Finding the strain along [11-20] under uniaxial stress that gives AlGa6As4P3 (R3m) a desired uniaxial stress

This section seeks the strain along [11-20] under uniaxial stress at which AlGa6As4P3 (R3m) attains a uniaxial stress of -1.820 GPa, to within 0.400 GPa, using PBEsol as implemented in VASP 6.6.1. Calculations are available only at -3, -1.5, +1.5 and +3 %, so the answer can be given only in terms of these settings.

A first calculation at +3 % gives a value of 3.374 GPa. It is established that more stretching needs more tensile stress. As the value found up to this point is too high, the search continued at +1.5 %, where the calculation gave 1.750 GPa.

A linear estimate based on the last two runs puts the target near -1.8 %. Since the closest setting available is -1.5 %, the run is made there, with a result of -1.893 GPa. No further calculation is required, as this result already lies within the tolerance.